Among 11 crystals of three elements, we want one with an elastic constant C33 of 137.85 GPa, give or take 20.00 GPa. The calculations use HSE06 in the unnamed plane-wave code and treat one candidate per run.

The table below lists the volume per atom of every candidate, as known from earlier calculations.

```
candidate	structure	volume per atom (Å³)
In4CuPd	P4/mmm	21.550
Y3Zn2Ag	P4/mmm	23.430
ZrTiAg	P4/nmm	19.150
TaNb2Mo3	P4/mmm	16.459
TaNb2N3	R32	10.663
Nb6CN2	P-31m	13.415
Ta6CN2	P-31m	13.357
Sr2Ti2O5	P4/mmm	12.929
Y3Zn2Au	P4/mmm	23.065
NiPd2Sn	P4/mmm	14.891
Y3Zn2Cu	P4/mmm	22.524
```

The search is guided by a trend seen in earlier results for crystals of three elements. Those with a larger volume per atom mostly have a lower elastic constant C33.

The search begins with TaNb2N3, whose elastic constant C33 is 891.28 GPa. The result is above the target. We move to a crystal with a larger volume per atom, Y3Zn2Ag at 23.430 Å³, and obtain 97.85 GPa. Fitting a straight line to the last two results places the target at a volume per atom of about 22.786 Å³. Y3Zn2Cu, at 22.524 Å³, is the closest of those left, and its result is 100.00 GPa. Since the value is too low, we pick In4CuPd, whose volume per atom is smaller at 21.550 Å³. The calculation gives 125.60 GPa. This crystal therefore meets the target of 137.85 GPa, and the search is complete after four runs.